Selection of crystals that contain sulfur by minimum direct gap

Which of 12 crystals that contain sulfur has a minimum direct gap of 1.75 eV, within a tolerance of 0.10 eV? To answer this, the minimum direct gap is computed for each candidate in turn with GLLB-SC in GPAW. The calculations rest on crystal structures obtained beforehand by relaxation with PBEsol.

The mean atomic mass of each candidate is already known and is listed in the following table.

```
candidate  structure  mean atomic mass (u)
Rb2SI3Br3        R3m                    91
KAg2PS4        I-42m                    52
AlCuS2         I-42d                    39
ZrHfSe2S2         C2                    82
LiYS2           R-3m                    40
MgS         wurtzite                    28
ZnAl2S4       spinel                    35
ZnCdSi2S6         R3                    43
Zn6TeSeS4         R3                    61
MgHgS2         P-4m2                    72
LiHS          Pmc2_1                    13
Ga2SeS        Pmn2_1                    63
```

Prior results for crystals that contain sulfur suggest that the minimum direct gap is mostly smaller where the mean atomic mass is higher, and the search makes use of this relation.

The search begins with MgS, for which the calculation gives 6.30 eV. Because this value is above the target, the next calculation concerns Rb2SI3Br3, whose mean atomic mass is higher, at 91 u. It returns 1.70 eV. Accordingly, this is the crystal sought, and no further candidates need to be examined.